At what volume per atom does the pressure of Pd (Pm-3m) come to -7.8 GPa, within 1.0 GPa? Calculations with PBE in the unnamed code answer this. The available settings are limited to 16.463, 17.839, 17.894 and 19.326 Å³.

The first calculation is done at 17.839 Å³. It comes out at 0.0 GPa. Our current value is too high, and a smaller volume means a higher pressure. The search therefore moves to 17.894 Å³, which gives -0.2 GPa. A straight line through the last two runs reaches the target at about 19.984 Å³. The nearest setting available is 19.326 Å³, which gives -7.6 GPa. The result is close enough to the target, so we are done after three runs.